Search over share of Mn replaced by Fe for a target maximum atomic spin moment in MnCoP (Pnma)

At what share of Mn replaced by Fe does the maximum atomic spin moment of MnCoP (Pnma) come to 2.542 μB, within 0.009 μB? To answer this, we carried out PBE calculations with GPAW. All structures were taken from an earlier relaxation with PBEsol. Only the settings 0, 50, 75 and 100 % are accessible in these calculations.

At 100 %, the first calculation yields 1.597 μB. Because the first run was made at an extreme setting and its value came out too low, the search can move in one direction only. With 75 %, the result is 2.458 μB. Moving in the same direction, but further, to 50 %, gives 2.520 μB. The value approached the target without reaching it, so the next run is further along, at 0 %. This yields 2.542 μB. This is within the tolerance, so the search is complete.